Biaxial strain in the (0001) plane as a handle on the minimum direct gap of AlSb (wurtzite)

For AlSb (wurtzite), we want the biaxial strain in the (0001) plane that gives a minimum direct gap of 1.324 eV within 0.020 eV. Calculations with r2SCAN in VASP settle this. The set of possible settings is limited to 0, +0.8, +1.6 and +2.4 %.

At 0 %, the first result is 1.378 eV.

Since the first run already used a setting at the edge of the range and gave too high a value, only one direction is left. The run with +0.8 % gives 1.257 eV. Neither 0 % nor +0.8 % gives a result within the tolerance, although the target of 1.324 eV lies between them and no setting lies between the two. Of these, 0 % is closest, with 1.378 eV. Drawing a straight line between the two results, the target would be reached at about +0.36 %.